Searching among films that contain titanium for a given surface energy

We look among 11 films that contain titanium for one with a surface energy of 2.781 J/m², within 0.070 J/m². The candidates are calculated one after the other with PBEsol, using Quantum ESPRESSO 7.5.

Each candidate's mean nearest-neighbour distance, known from earlier work of this kind, is given in the table that follows.

```
candidate	crystal structure	film	mean nearest-neighbour distance (Å)
TiSiO4(100)	C2/m	4.4 Å	1.79
Ti4AlCoN2(11-20)	P-6m2	5.9 Å	2.11
La2MgTiO6(010)	P2_1/c	8.4 Å	2.02
TiNbO4(010)	Pnc2	7.0 Å	1.86
ZrTiN2(010)	C2/m	14.0 Å	2.09
TiNiSi(001)	Pnma	13.9 Å	2.37
HfTi2V2N5(001)	Immm	15.0 Å	2.03
TiNi3(0001)	P6_3/mmc	14.4 Å	2.45
TiRuO4(100)	Cmmm	9.7 Å	1.90
TiNbC2(11-20)	R-3m	9.3 Å	2.12
Li2TiF6(001)	P4_2/mnm	4.5 Å	1.88
```

Earlier results for films that contain titanium show that those with a larger mean nearest-neighbour distance mostly have a higher surface energy. This guides the choice of the next candidate.

The first candidate is TiSiO4(100), whose surface energy comes out as 1.263 J/m².

As the result lies below the target, the next choice is ZrTiN2(010), with a larger mean nearest-neighbour distance of 2.09 Å. It gives 2.729 J/m².

That matches the target, 2.781 J/m², and the search ends here.